## Finding the share of Sc replaced by Y at which Sc2InN3 (Pmmm) reaches a target Debye temperature

At which share of Sc replaced by Y does the Debye temperature of Sc2InN3 (Pmmm) come to 528.25 K, within 5.00 K? This was determined from MACE-MPA-0 calculations in MACE 0.3.16. Only the settings 25, 50, 75 and 100 % are accessible in the present set of runs.

Our initial setting of 25 % gives 631.14 K.
75 % was tried next, because the first run, made at the end of the range of settings, gave a value that was too high and left candidates on one side only. It gave 557.05 K.
From a straight line through the two most recent points, the target lies at roughly 94 %. At 100 %, the closest setting available, we obtain 526.47 K.
Since this result is within the tolerance, no further runs were needed. In total, the search took three runs.

The runs described above are listed below in the order in which they were performed.

| share replaced (%) | elastic Debye temperature (K) |
|---|---|
| 25 | 631.14 |
| 75 | 557.05 |
| 100 | 526.47 |